Candidates: 15 sheets that contain zirconium. The minimum direct gap of each is calculated in turn with LDA in SIESTA until one reaches 1.69 eV within 0.04 eV.

For each candidate, mean nearest-neighbour distance is already available from earlier calculations:

| candidate | form | mean nearest-neighbour distance (Å) |
|---|---|---|
| ZrSn2S6 | 2 layers | 2.5575 |
| ZrBrN | single layer | 2.3223 |
| Zr2HfSe6 | 2 layers | 2.6511 |
| ZrIN | single layer | 2.3920 |
| ZrSn3S8 | 2 layers | 2.5597 |
| ZrHfS4 | 2 layers | 2.5156 |
| ZrTiP2Cl2 | single layer | 2.4479 |
| ZrHfP2Cl2 | single layer | 2.5268 |
| ZrNCl | 2 layers | 2.3131 |
| ZrHfSe4 | 2 layers | 2.6473 |
| Zr3TeSeS4 | single layer | 2.5802 |
| ZrPtSnSe6 | single layer | 2.5707 |
| Zr2BrN2Cl | 2 layers | 2.3400 |
| ZrS2 | 2 layers | 2.5354 |
| Zr2As2BrCl | single layer | 2.6370 |

Earlier results for sheets that contain zirconium show that a larger mean nearest-neighbour distance mostly goes with a smaller minimum direct gap. This guides the choice among sheets that contain zirconium.

The first candidate is ZrTiP2Cl2, with a minimum direct gap of 1.46 eV.

The last value is too low. Moving to a smaller mean nearest-neighbour distance, the next candidate is Zr2BrN2Cl, with 2.3400 Å. It gives 1.73 eV.

This crystal is the one sought. The search is complete.